There are 10 films with (11-20) faces to choose from. The target is an electron affinity of 4.07 eV, with a tolerance of 0.06 eV. The candidates are calculated one after another with HSE06+D3(BJ) in VASP. The crystal structures had been relaxed with PBEsol before these calculations. Earlier calculations provide the band gap of all candidates. These values are listed below.

```
candidate           crystal structure                    film  band gap (eV)
AlGaPN(11-20)                    P3m1                   3.5 Å          3.551
Al4C3(11-20)                     R-3m                   5.0 Å          0.893
Ga3AlAs4(11-20)                  P3m1                   8.0 Å          2.071
MgGeN2(11-20)                    P3m1                   9.6 Å          1.973
GaInSbP(11-20)                    R3m                   6.4 Å          0.820
Li2Ag2BrCl3(11-20)                R3m                   9.5 Å          3.760
ZnSe(11-20)                  wurtzite                  11.9 Å          3.052
In2B2SbP3(11-20)                    –  7 Å, Sb at the surface          0.986
AlGa2InSb4(11-20)                P3m1                  11.0 Å          1.407
SrCaO2(11-20)                   P-6m2                   8.5 Å          1.905
```

Earlier results for films with (11-20) faces show a trend. Those with a larger band gap mostly have a smaller electron affinity. We use this to guide the choice.

First, Li2Ag2BrCl3(11-20) is calculated. The result is 3.41 eV. This is too low. The next choice is AlGaPN(11-20), which has a smaller band gap of 3.551 eV. Its result is 2.75 eV. The rule of thumb did not work for AlGaPN(11-20). Its result moved away from the target. Clearly, the band gap is not the only factor. The search goes on. Since the value is too low, the search moves to a smaller band gap. The next candidate is MgGeN2(11-20), with 1.973 eV. It gives 3.65 eV. A straight line through the last two results puts the target at a band gap of about 1.237 eV. Of the remaining candidates, AlGa2InSb4(11-20) comes nearest, with 1.407 eV. It gives 3.71 eV. The last result is below the target. So I looked for a smaller band gap. In2B2SbP3(11-20) has a band gap of 0.986 eV and gives 4.05 eV. The result lies within the tolerance. This crystal is the answer, found after five runs.